### Which pressure gives BeSe (NiAs type) the minimum direct gap we want?

For BeSe (NiAs type), the aim is a minimum direct gap of 3.333 eV, within 0.006 eV. The question is what pressure gets there, and HSE06 calculations in the unnamed plane-wave code answer it. The calculations can only be run at a fixed set of settings: 0, 2, 4, 6 and 8 GPa.

Starting at 0 GPa, the calculation gives 3.297 eV. With the first run at a limit of the range and its value too low, the remaining candidates all lie on one side. Trying 4 GPa next gives 3.363 eV.

A straight line through the last two runs reaches the target at about 2.2 GPa. The nearest available setting is 2 GPa, which gives 3.330 eV. Close enough: the search is complete.